Sequential PBE+D3 calculations in SIESTA are used to identify, among 12 single layers that contain sulfur, a crystal with a band gap of 0.70 eV within 0.08 eV.

For each candidate, the mean nearest-neighbour distance is available from earlier calculations and is given in the table below.

| candidate | mean nearest-neighbour distance (Å) |
|---|---|
| Sn4Se3S5 | 2.6539 |
| GaInS2 | 2.4707 |
| Sb4SeS5 | 2.7433 |
| ZnIn2S4 | 2.4544 |
| LaBiS2O | 2.5405 |
| Sb2TeSeS | 2.8974 |
| Ga2In2Se3S | 2.5579 |
| ZnGa2S4 | 2.3060 |
| GaS | 2.3682 |
| SiS2 | 2.1628 |
| Sb2S3 | 2.7460 |
| In2S3 | 2.6087 |

Among single layers that contain sulfur, previous calculations indicate that those with a larger mean nearest-neighbour distance mostly have a smaller band gap, which is used to select the next candidate.

For LaBiS2O, the first candidate, the calculated band gap is 0.92 eV. The next candidate, In2S3, has a larger mean nearest-neighbour distance of 2.6087 Å, chosen because the last result was too high. Its result is 1.06 eV. The rule of thumb fails for In2S3, showing that mean nearest-neighbour distance is an incomplete guide. Further candidates are evaluated. The next candidate, Sn4Se3S5, has a larger mean nearest-neighbour distance of 2.6539 Å, chosen because the last result was too high. Its result is 0.98 eV. A straight line through the last two results places the target at a mean nearest-neighbour distance of about 2.8121 Å. The closest remaining candidate is Sb2S3 (2.7460 Å), which gives 0.77 eV. This crystal meets the criterion. The search ends after four runs.